Finding the biaxial strain in the (0001) plane that gives AlInO3 (R3c) the wanted mean nearest-neighbour distance

At which biaxial strain in the (0001) plane does the mean nearest-neighbour distance of AlInO3 (R3c) come to 1.936 Å, within 0.001 Å? We answer this with PBEsol calculations in VASP 6.6.1. The workflow supports runs at 0, +0.75, +1.5 and +2.25 % and at no other settings.

Our first run is at +2.25 % and gives 1.960 Å.

The value so far is too high. Since stretching a crystal usually moves its atoms apart, the next setting to try is +1.5 %, which gave 1.951 Å.

Drawing a straight line through the last two results puts the target at about +0.25 %. We run at 0 %, the closest setting available, and get 1.935 Å.

That is inside the tolerance for a target of 1.936 Å, so we stop after three runs.